### The pressure at which GeSn3O8 (I-42m) reaches the mean nearest-neighbour distance I was after

For GeSn3O8 (I-42m), I searched for the pressure that sets its mean nearest-neighbour distance to 1.9046 Å, within 0.0010 Å, using r2SCAN in the unnamed plane-wave code. I could only run the calculations at 0, 5, 10 and 15 GPa, so the answer has to come from those settings.

At 0 GPa, the result is 1.9257 Å. So far the value was too high. It is well established that pressure usually brings the atoms closer together, so the next setting to try was 10 GPa, and it gave 1.9113 Å. Drawing a straight line through the last two results, I expect the target near 14.7 GPa. I ran the closest available setting, 15 GPa, and got 1.9043 Å. That is close enough to the target of 1.9046 Å, so the search ends after three runs.

The table below lists every run I have just described, in the order in which I carried them out.

| pressure (GPa) | mean nearest-neighbour distance (Å) |
|---|---|
| 0 | 1.9257 |
| 10 | 1.9113 |
| 15 | 1.9043 |